### Searching films with (11-20) faces for a chosen ionisation energy

The aim is to find, among 9 films with (11-20) faces, a crystal with an ionisation energy of 4.974 eV, allowing 0.040 eV. Calculations with PBE in VASP 6.6.1 are done for one candidate after another. The band gap of every candidate is already known from earlier calculations and is collected below.

| candidate | crystal structure | film | band gap (eV) |
|---|---|---|---|
| ScAlMgO4(11-20) | R3m | 6.5 Å | 3.62 |
| MgCd2O3(11-20) | P3m1 | 3.5 Å | 1.75 |
| ZnAlInO4(11-20) | R3m | 8.2 Å | 1.63 |
| GaAlSb2(11-20) | P3m1 | 6.6 Å | 0.48 |
| La2ScAlO6(11-20) | R-3 | 8.4 Å | 3.65 |
| CdHg2Te2S(11-20) | P3m1 | 4.5 Å | 1.54 |
| InBPN(11-20) | P3m1 | 8.4 Å | 0.48 |
| Mg3Se2S(11-20) | P3m1 | 4.2 Å | 3.18 |
| Cd2SeS(11-20) | R3m | 4.3 Å | 2.00 |

Earlier results give a useful pointer here: among films with (11-20) faces, those with a larger band gap tend, in most cases, to have a higher ionisation energy as well. Starting with La2ScAlO6(11-20), we obtain an ionisation energy of 5.819 eV. This is too high, so a crystal with a smaller band gap is chosen next: ZnAlInO4(11-20), with a band gap of 1.63 eV. It gives 6.051 eV. For ZnAlInO4(11-20), the value moved the wrong way despite its band gap, which shows that other factors play a part. The search goes on. Since the value is too high, we move to a crystal with a smaller band gap, namely GaAlSb2(11-20) at 0.48 eV. Its result is 4.977 eV. This crystal is therefore the one being looked for, and the search stops.